Matching a target mean nearest-neighbour distance within crystals that contain sulfur

The task is to find, among 16 crystals that contain sulfur, one with a mean nearest-neighbour distance of 2.96 Å to within 0.03 Å. I run PBE in VASP 6.6.1 for one candidate after another.

I start from the known mean atomic mass of the candidates, listed here.

```json
[
  {"candidate": "Mg2HgTe2S", "structure": "P3m1", "mean atomic mass (u)": 89.4},
  {"candidate": "ZrSn3TeS7", "structure": "R3m", "mean atomic mass (u)": 66.6},
  {"candidate": "SnPb2S3", "structure": "I4/mmm", "mean atomic mass (u)": 104.9},
  {"candidate": "Cs2BaTiS4", "structure": "P-3m1", "mean atomic mass (u)": 72.4},
  {"candidate": "BaSrHf2S6", "structure": "P-6m2", "mean atomic mass (u)": 77.4},
  {"candidate": "Cd4Se3S", "structure": "Cm", "mean atomic mass (u)": 89.8},
  {"candidate": "Pd2Pt2Te2SeS", "structure": "P3m1", "mean atomic mass (u)": 121.2},
  {"candidate": "Mg2Zn4SeS5", "structure": "P3m1", "mean atomic mass (u)": 45.8},
  {"candidate": "MgCdSn2S4", "structure": "Amm2", "mean atomic mass (u)": 62.8},
  {"candidate": "HfSn3S4O4", "structure": "Cmmm", "mean atomic mass (u)": 60.6},
  {"candidate": "Al2CuAgSe2S2", "structure": "P1", "mean atomic mass (u)": 55.9},
  {"candidate": "Cu2AuAsSe3S", "structure": "Cm", "mean atomic mass (u)": 83.5},
  {"candidate": "Hf3P2S3", "structure": "P-62m", "mean atomic mass (u)": 86.7},
  {"candidate": "CrAgS2", "structure": "R3m", "mean atomic mass (u)": 56.0},
  {"candidate": "Pb12TeSeS10", "structure": "C2/m", "mean atomic mass (u)": 125.6},
  {"candidate": "SnBiSbS4", "structure": "I-4m2", "mean atomic mass (u)": 82.5}
]
```

I choose the next candidate using a trend seen earlier for crystals that contain sulfur: where the mean atomic mass is higher, the mean nearest-neighbour distance is mostly larger as well.

I start with Pb12TeSeS10, which gives 3.01 Å.

The result is above the target. Next is SnPb2S3, with a lower mean atomic mass of 104.9 u, which gives 2.94 Å.

That matches the target of 2.96 Å within the tolerance, and I stop after two runs.